The question: which of 14 crystals of space group Imm2 that contain tungsten has a formation energy of -0.2126 eV/atom, within 0.0400 eV/atom? We calculate the formation energy with PBEsol in VASP, one candidate at a time. The table lists the mean nearest-neighbour distance of each candidate, as known from earlier calculations.

| candidate | mean nearest-neighbour distance (Å) |
|---|---|
| Hf2WSiO8 | 1.891 |
| Ti2WCN2 | 2.098 |
| W3MoSi7Ge | 2.586 |
| TiTa2Al8W | 2.695 |
| TiVWN3 | 2.058 |
| HfTa3WC5 | 2.209 |
| HfTaW2Mo2 | 2.778 |
| HfNbWN3 | 2.156 |
| ZrHfW2Mo2 | 2.812 |
| ZrHfNb2W2 | 2.848 |
| Ti2TaAl8W | 2.678 |
| Ga2WB2 | 2.035 |
| VWN2 | 2.109 |
| MgZnW2N4 | 2.125 |

The choice is guided by earlier results for crystals of space group Imm2 that contain tungsten, in which those with a larger mean nearest-neighbour distance mostly have a higher formation energy.

First up is HfNbWN3, with a formation energy of -1.0888 eV/atom. Below the target, so we choose W3MoSi7Ge, whose mean nearest-neighbour distance of 2.586 Å is larger, and obtain -0.4265 eV/atom. Going by a straight line through the last two points, a mean nearest-neighbour distance of about 2.725 Å should hit the target. The nearest candidate left is TiTa2Al8W (2.695 Å), giving -0.2113 eV/atom. So this is the crystal we wanted, and the search ends here.